**A screen of crystals of the NiAs type for a chosen Fermi velocity**

To find a crystal among 13 crystals of the NiAs type with a Fermi velocity of 1.91 ×10⁵ m/s to within 0.30 ×10⁵ m/s, sequential SCAN calculations were carried out in GPAW. Structural relaxation had been performed beforehand with PBEsol. The table below gives the known mean atomic mass of each candidate.

| candidate | mean atomic mass (u) |
|---|---|
| AgAs | 91.40 |
| PtSn | 156.90 |
| FeO | 35.92 |
| NiAs | 66.81 |
| FePd | 81.13 |
| CoSi | 43.51 |
| TiSb | 84.81 |
| IrSn | 155.47 |
| LiAs | 40.93 |
| TaAs | 127.94 |
| AuSn | 157.84 |
| NbC | 52.46 |
| TiAs | 61.39 |

Candidates were chosen according to earlier findings for crystals of the NiAs type, in which a higher mean atomic mass mostly accompanied a higher Fermi velocity. The search started with FePd and obtained 3.53 ×10⁵ m/s. The value lay above the target, and the search moved to a lower mean atomic mass. The candidate NbC, with a mean atomic mass of 52.46 u, gave 5.45 ×10⁵ m/s. With NbC, the result moved in the wrong direction, which indicated that the mean atomic mass was not all that counted. Further candidates were calculated. As the result was too high, FeO followed, with a lower mean atomic mass of 35.92 u. It gave 1.73 ×10⁵ m/s. This value fell within the tolerance, so the crystal was accepted and the search was concluded.